The aim is to find the share of Ba replaced by Pb at which BaTiO3 (R3m) has a band gap of 4.00 eV, to within 0.02 eV. Calculations were performed with HSE06 using VASP. Prior to these calculations, all structures had been relaxed using PBE. Results exist for the settings 0, 33.3, 66.7 and 100 % only. Intermediate settings were not computed.

At 100 %, the initial calculation yields 3.63 eV. A value that is too low at the outermost setting leaves only one direction open. This was the outcome of the first run, and the search continued with 66.7 %, which gave 3.83 eV. A straight line through the last two runs reaches the target at about 38 %. The nearest available setting is 33.3 %, which gives 3.84 eV. The last step moved in the right direction but not far enough. The next run, at 0 %, gives 4.01 eV. The result is close enough to 4.00 eV, so no further runs are needed. The search took four runs.

The following table gives all runs described above, in the order in which they were made.

| share replaced (%) | band gap (eV) |
|---|---|
| 100 | 3.63 |
| 66.7 | 3.83 |
| 33.3 | 3.84 |
| 0 | 4.01 |